Locating a crystal with a specified band gap among crystals that contain silicon

Of 11 crystals that contain silicon, the aim was to identify one with a band gap of 4.88 eV, to within 0.20 eV. The band gap was obtained with B3LYP in PySCF, candidate by candidate. Prior to these calculations, PBE had been used to relax the crystal structures.

The mean atomic mass of each candidate was already known and is listed in the following table.

```
candidate           mean atomic mass (u)
HgSiAsN (P3m1)                        79
SiSnC2 (P-4m2)                        43
SiGe (wurtzite)                       50
SiGe (Imm2)                           50
SnSiO4 (F-43m)                        35
SiGe (zinc blende)                    50
SiO2 (Fd-3m)                          20
SiGe (Pmma)                           50
SiGeO4 (F-43m)                        27
SiGe (P2_1/m)                         50
Si3Ge5 (Cm)                           56
```

For crystals that contain silicon, a higher mean atomic mass had mostly coincided with a smaller band gap in earlier results, so candidates were selected with this in mind. The first candidate was SiGe (Imm2), whose band gap came out as 1.74 eV. This was too low, so a crystal with a lower mean atomic mass was tried next: SiGeO4, with a mean atomic mass of 27 u. It gave 6.37 eV. The last two results, joined by a straight line, pointed to a mean atomic mass of about 34 u. The nearest remaining candidate, SnSiO4 with 35 u, gave 4.80 eV. With this result the crystal being looked for had been found, after three runs.